Search over 10 crystals of four elements for a band gap of 4.51 eV within 0.10 eV. Method: B3LYP in the unnamed code, one candidate per run. All structures had been relaxed with r2SCAN first. Known mean atomic mass of each candidate:

\begin{tabular}{lrr}
\hline
candidate & structure & mean atomic mass (u) \\
\hline
Cu2HgSnSe4 & I-42m & 95.28 \\
LaTiNO2 & Pmma & 46.56 \\
Zn3Cd2Te3Se2 & Cm & 96.17 \\
Sr2ZrHfO6 & Fm-3m & 54.09 \\
Cd2Pb3Te3Se2 & Cm & 138.72 \\
ZnAu2SiS4 & Pmn2\_1 & 76.96 \\
Li2ZnSiS4 & Pmn2\_1 & 29.45 \\
ZnCu2SiS4 & Pmn2\_1 & 43.60 \\
Ba2HfTiO6 & P4/mmm & 59.70 \\
Na2La2Ti3O10 & I4/mmm & 36.91 \\
\hline
\end{tabular}

Among crystals of four elements, a higher mean atomic mass has mostly gone with a smaller band gap in earlier results, and the choice follows this. The first candidate is Cu2HgSnSe4, with a band gap of 0.56 eV. Below the target, so a lower mean atomic mass is needed: Li2ZnSiS4, at 29.45 u, gives 4.46 eV. So this crystal is the one sought.